### Among crystals of space group R32: a crystal with a specified lattice parameter c

Target: a lattice parameter c of 14.8527 Å, within 0.0600 Å, among 14 crystals of space group R32. Each candidate is calculated in turn using PBEsol in ABINIT.

The mean atomic mass of each candidate is already known and is listed below.

| candidate | mean atomic mass (u) |
|---|---|
| MgGeO3 | 28.99 |
| LuYAl2O6 | 41.38 |
| MgTiO3 | 24.03 |
| GaInO3 | 46.51 |
| LiTa2AgO6 | 57.27 |
| KLiBi2O6 | 56.00 |
| AlInO3 | 37.96 |
| ScInO3 | 41.55 |
| YAlO3 | 32.78 |
| AlGaO3 | 28.94 |
| LuYO3 | 62.37 |
| LaYAl2O6 | 37.78 |
| ScGaO3 | 32.54 |
| YAl2GaO6 | 30.86 |

Earlier results for crystals of space group R32 show that those with a higher mean atomic mass mostly have a larger lattice parameter c, which guides the choice.

First comes LuYAl2O6. Its lattice parameter c is 12.5391 Å.

As the value is below the target, LuYO3 is chosen next for its higher mean atomic mass of 62.37 u. It yields 14.8335 Å.

At 14.8335 Å, LuYO3 reaches the target of 14.8527 Å after two runs.